Among 14 point defects in crystals that contain selenium, the search is for a crystal with a change in volume per atom of −0.753 %, allowing 0.100 %. Each candidate's change in volume per atom is computed in turn with PBE in VASP 6.6.1. Previous calculations have established the distance to the site's neighbours of all the candidates, which are summarised in the table below.

```
candidate,crystal structure,defect,mean distance to neighbours (Å)
Mg2Cd4Se3S3,P-3m1,"Br-doped, cell of 36 atoms",2.94
PtTeSe,P3m1,"Bi-doped, cell of 27 atoms",2.79
Ag4SeS,Amm2,"Bi-doped, cell of 24 atoms",2.93
Sn2TeSe,R-3m,"Cl-doped, cell of 28 atoms",3.21
HgCdSe2,P-4m2,"12.5% Al, +0.5% biaxial strain in the (001) plane",2.46
ZnHg4Se5,R3m,8.33% Au,2.59
MgSe,rock salt,"I-doped, cell of 54 atoms",2.99
PbSe,rock salt,"Cl-doped, cell of 32 atoms",3.21
Zn3CdSe2S2,P3m1,12.5% P,2.39
PtSnSe,P2_13,"P-doped, cell of 24 atoms",2.45
NaBiTeSe,P3m1,"Pb-doped, cell of 32 atoms",3.10
Ag2Se,P2_12_12_1,"P-doped, cell of 24 atoms",2.57
NiAsSe,P2_13,"Ge-doped, cell of 24 atoms",2.46
AlAgSe2,I-42d,"Zn-doped, cell of 32 atoms",2.47
```

Previous results for point defects in crystals that contain selenium reveal that the distance to the site's neighbours and the change in volume per atom tend to rise together, those with a larger distance to the site's neighbours mostly having a larger change in volume per atom. This helps to narrow the search.

For Zn-doped AlAgSe2, the first crystal examined, the result is 0.022 %. Too high, then. Moving to a smaller distance to the site's neighbours leads to Zn3CdSe2S2 with 12.5% P (2.39 Å), for which the calculation returns −1.040 %. The target should lie near a distance to the site's neighbours of 2.41 Å, by a straight line through the last two results. P-doped PtSnSe has 2.45 Å, the nearest value left. The calculation gives −1.829 %. The outcome for P-doped PtSnSe runs against the rule of thumb and takes the value away from the target. Other factors besides the distance to the site's neighbours must play a part, and the search continues. With the value below the target, HgCdSe2 with 12.5% Al is chosen for its larger distance to the site's neighbours of 2.46 Å. Its result is −0.668 %. This crystal is therefore the one sought, and the search ends here.